## Finding the biaxial strain in the (0001) plane that gives WS2 (P6_3/mmc) the wanted band gap

The question was at which biaxial strain in the (0001) plane the band gap of WS2 (P6_3/mmc) reached 1.363 eV, within 0.005 eV. I answered it with calculations using G0W0@PBEsol in VASP. The structures were not relaxed in these runs, as that had already been done with PBE+D3(BJ). Only the settings -2, -1, 0, +1 and +2 % were available for runs, so I could not check anything in between.

I started at 0 %, which gave 1.342 eV. This was too low. With only one result I could not tell which way to move, so the second run was at -1 %, giving 1.360 eV. With that run inside the tolerance, the search was complete after two runs.